## Finding the pressure at which LiInH2F2 (R3m) reaches a given density

The problem is to find the pressure at which the density of LiInH2F2 (R3m) reaches 4.358 g/cm³, within 0.030 g/cm³. Calculations with PET-OMAD-S in UPET 0.3.1 are used to answer it. The search is restricted to the settings at which runs can be performed, namely 0, 2, 4, 6 and 8 GPa.

The first run, at 0 GPa, gives 4.045 g/cm³.

We know from physics that pressure raises the density. With the present value too low, the appropriate next setting is 2 GPa, and the calculation there gives 4.228 g/cm³.

A straight line through the last two runs reaches the target at about 3.4 GPa. The nearest available setting is 4 GPa, which gives 4.375 g/cm³.

The result therefore meets the target within the tolerance. In total, three runs were needed.

For reference, the table below lists every run described above, in the order in which it was made.

| pressure (GPa) | density (g/cm³) |
|---|---|
| 0 | 4.045 |
| 2 | 4.228 |
| 4 | 4.375 |